For SrTiO3 (P6_3/mmc), the biaxial strain in the (0001) plane giving a mean nearest-neighbour distance of 2.0921 Å within 0.0010 Å is located by calculations with r2SCAN+D3(BJ) in the unnamed plane-wave code. Runs can be performed at 0, +1.2, +2.4 and +3.6 %, and at no other setting.

The search starts at 0 %, with a result of 2.0779 Å. It is known that stretching a crystal usually moves its atoms apart. As the value was too low, the search moved to +1.2 %, and the result was 2.0854 Å. A linear estimate based on the last two runs points to about +2.3 %, and the nearest available setting, +2.4 %, yields 2.0927 Å. The deviation from the target is within the tolerance. The search therefore ends.